Which of the crystals of three elements has the wanted elastic constant C11

One candidate at a time, MACE-MPA-0 calculations in MACE 0.3.16 give the elastic constant C11 of 15 crystals of three elements until one reaches 184.60 GPa, within 10.00 GPa.

Candidates and their volume per atom, from earlier calculations:

| candidate | volume per atom (Å³) |
|---|---|
| GeSn3Pb4 (P-43m) | 37.355 |
| TiTaN2 (P-3m1) | 10.399 |
| Al6CoNi (P-6m2) | 14.006 |
| TaCr3Si4 (R3) | 13.493 |
| HfSiC2 (P6_3mc) | 13.458 |
| BeSO4 (I-4) | 12.374 |
| LiSbO2 (R-3m) | 13.013 |
| Al2CoAg (P4mm) | 14.428 |
| Ba4SrO5 (I4/m) | 20.991 |
| NaLaO2 (I4_1/amd) | 16.592 |
| AuPO2 (R-3m) | 13.419 |
| GaAuO2 (R-3m) | 12.644 |
| Zr2Hf3N5 (R-3m) | 11.895 |
| Ni2Pd2Rh3 (R3m) | 13.720 |
| TiNi4Si3 (R3) | 11.813 |

Earlier results for crystals of three elements show that a larger volume per atom mostly goes with a lower elastic constant C11. This guides the choice.

A first run on HfSiC2 returns an elastic constant C11 of 196.16 GPa.

Above target, so Al6CoNi is chosen for its larger volume per atom of 14.006 Å³. It yields 175.35 GPa.

Done in two runs: this crystal is the one that was looked for.